The search looks for the biaxial strain in the (001) plane that brings the density of GaAs (zinc blende) to 4.86 g/cm³ within 0.01 g/cm³, using LAK calculations in VASP. Runs are possible only at 0, +1.5, +3 and +4.5 %.

The search starts at 0 % with a result of 5.03 g/cm³.
With the value too high, the search moves toward +3 % because stretching a crystal usually lowers its density. That run gives 4.86 g/cm³.
This meets the target 4.86 g/cm³ within the tolerance. The search ends here, after two runs.